The search concerns PtAs2 (Pa-3) and asks which share of Pt replaced by Pd brings its density of states near the Fermi level to 0.107 states/eV per atom, within 0.007 states/eV per atom. The answer is obtained from r2SCAN calculations in GPAW 26.7.0. Calculations are available only at 25, 50, 75 and 100 %.

Starting at 75 %, the calculation gives 0.163 states/eV per atom. The value is too high, and one run alone does not indicate the direction of change. A second run at 100 % is therefore made, giving 0.204 states/eV per atom.

On a linear estimate from the last two points, the target would be met at about 41 %. A run at 50 %, the nearest setting available, gives 0.123 states/eV per atom. The result approached the target without reaching it, so the search continues in the same direction. At 25 % the value is 0.086 states/eV per atom. Although 0.107 states/eV per atom lies between the results for 25 % and 50 %, which are adjacent among the available settings, both results lie outside the tolerance. The best available setting is therefore 50 %, with 0.123 states/eV per atom. Linear interpolation between the two gives approximately 39 % as the point where the target would be met.